### Which biaxial strain in the (0001) plane gives Rh2O3 (R-3c) the volume per atom I wanted

The question is at which biaxial strain in the (0001) plane the volume per atom of Rh2O3 (R-3c) reaches 10.511 Å³, within 0.010 Å³. I answered it with PBEsol calculations in SIESTA. My runs are limited to 0, +1, +2 and +3 %, with nothing in between.

I started at 0 % and got 10.473 Å³. The current value is too low. I went to +2 % because stretching a crystal usually gives it more volume, and that run returned 10.610 Å³. A straight line through the last two runs reaches the target at about +0.6 %. The nearest setting I can use is +1 %, which gives 10.540 Å³. Between the neighbouring settings 0 % and +1 %, the result crosses 10.511 Å³, yet both miss the tolerance. The best I have is +1 %, at 10.540 Å³. If you draw a straight line between the two, it reaches 10.511 Å³ at about +0.6 %.